## What biaxial strain in the (001) plane gives Li2AlNiO4 (C2/m) the in-plane stress we want?

The question here is which biaxial strain in the (001) plane brings the in-plane stress of Li2AlNiO4 (C2/m) to 1.9 GPa, within 0.4 GPa. We answer it with PBEsol calculations in VASP. The possible settings are -1.5, -0.75, +0.75 and +1.5 %. Runs at other values are not an option.

The first run, at −1.5 %, gives −4.1 GPa. The value so far is too low. Since more stretching needs more tensile stress, the next setting to try is +0.75 %, which gives 2.0 GPa. This meets the target of 1.9 GPa within the tolerance, so no further runs are needed. In all, the search took two runs. An interpolation between the runs suggests that exactly 1.9 GPa would come at about +0.713 %.